## Which of the crystals that contain tellurium has the wanted minimum direct gap

Among 14 crystals that contain tellurium, we search for a minimum direct gap of 0.858 eV, with a tolerance of 0.060 eV. The minimum direct gap is calculated for one candidate after another, with HSE06@PBE in GPAW 26.7.0. The crystal structures were relaxed with PBE+D3(BJ) before these calculations. Below is the known mean atomic mass for each candidate.

| candidate | structure | mean atomic mass (u) |
|---|---|---|
| Sb3AsTe4Se2 | Pm | 111 |
| Ga6In6TeSe9S2 | P31m | 84 |
| WMoTeS3 | Pmn2_1 | 84 |
| Ga3In3TeSe5 | Cm | 90 |
| Al8Te3Se3S2 | Pm | 56 |
| TeSe11 | C2 | 83 |
| Mo4Te3Se2S3 | Pm | 85 |
| WTeS | P6_3mc | 114 |
| SnTeSeO8 | P3m1 | 41 |
| Sb4Te3Se3 | Pmn2_1 | 111 |
| MoTeSe | Pmma | 101 |
| Al6TeSe2S3 | Cm | 45 |
| GaTe | R3m | 99 |
| WMo3Te2Se3S3 | Pm | 88 |

For crystals that contain tellurium, earlier results show that the mean atomic mass and the minimum direct gap mostly move in opposite ways. So a higher mean atomic mass points to a smaller minimum direct gap. I chose candidates with this in mind. The first candidate is Ga6In6TeSe9S2. Its minimum direct gap comes out as 1.245 eV. This is too high. So we pick a crystal with a higher mean atomic mass: GaTe, with 99 u. It gives 0.888 eV. This result is within the tolerance, so the search is over. This is the crystal we wanted.